### Which of the scandium vacancies has the wanted defect formation energy

The search covers 16 scandium vacancies. Goal: a defect formation energy of 2.080 eV, within 0.300 eV. Each candidate is run separately with PET-OMAD-S in UPET 0.3.1. For each candidate, earlier calculations have already given the outward shift of the neighbours:

```
candidate  crystal structure                                                               defect  mean outward shift of neighbours (Å)
ScHfSi              P6_3/mmc                                         Sc vacancy, cell of 35 atoms                                  −0.1
Sc5As4Se                I4/m                 Sc vacancy (next to 4 As and 2 Se), cell of 29 atoms                                   0.0
ScNbB2                Pmc2_1                                         Sc vacancy, cell of 31 atoms                                   0.0
Sc2In               P6_3/mmc                          Sc vacancy (11-fold site), cell of 35 atoms                                  −0.1
ScHf2C3                P-3m1                                         Sc vacancy, cell of 23 atoms                                   0.1
ScCd3               P6_3/mmc                                         Sc vacancy, cell of 23 atoms                                  −0.1
ScRh3B                 Pm-3m                                         Sc vacancy, cell of 39 atoms                                   0.0
ScTaC2                  Pmmn                                         Sc vacancy, cell of 31 atoms                                   0.1
ScAl3             Cu3Au type                                         Sc vacancy, cell of 31 atoms                                  −0.1
ScN                   I4/mmm  Sc vacancy, −3% biaxial strain in the (001) plane, cell of 31 atoms                                   0.1
ScAl2As3               P-6m2                                         Sc vacancy, cell of 23 atoms                                   0.0
LaScPd6               P4/mmm                                         Sc vacancy, cell of 31 atoms                                   0.0
YSc3B8                P6/mmm                                         Sc vacancy, cell of 23 atoms                                   0.0
Sc3AlN4                 C2/m                           Sc vacancy (site 2 of 3), cell of 47 atoms                                   0.1
ScC                rock salt                                         Sc vacancy, cell of 53 atoms                                   0.2
Ba2ScPbO6              Fm-3m                                         Sc vacancy, cell of 39 atoms                                   0.1
```

Earlier results for scandium vacancies show that a larger outward shift of the neighbours mostly goes with a higher defect formation energy. This guides the choice.

The first candidate is the Sc vacancy in LaScPd6. Its defect formation energy comes out as 5.114 eV. To bring the value down, the next candidate has a smaller outward shift of the neighbours: the Sc vacancy in ScHfSi (−0.1 Å). It returns 2.163 eV. This is the crystal that was looked for.